## Rb2SnCl6 (Fm-3m): setting the minimum direct gap by changing the pressure

The target is a minimum direct gap of 2.273 eV for Rb2SnCl6 (Fm-3m), with a tolerance of 0.009 eV. The pressure is varied, and each setting is calculated with PBEsol+D3(BJ) in PySCF. These calculations start from structures relaxed with a different method, r2SCAN. Only the values 0, 0.5, 1, 1.5 and 2 GPa can be sampled in the calculations.

We start at 0 GPa. The result is 2.415 eV. Run one used the outermost setting, and the value came out too high. The remaining settings are all on one side. The search moved to 0.5 GPa. This run gave 2.361 eV. A straight line through the last two runs reaches the target at about 1.31 GPa. The nearest available setting is 1.5 GPa, which gives 2.276 eV. The target is reached at 1.5 GPa, where the value is 2.276 eV. This took three runs.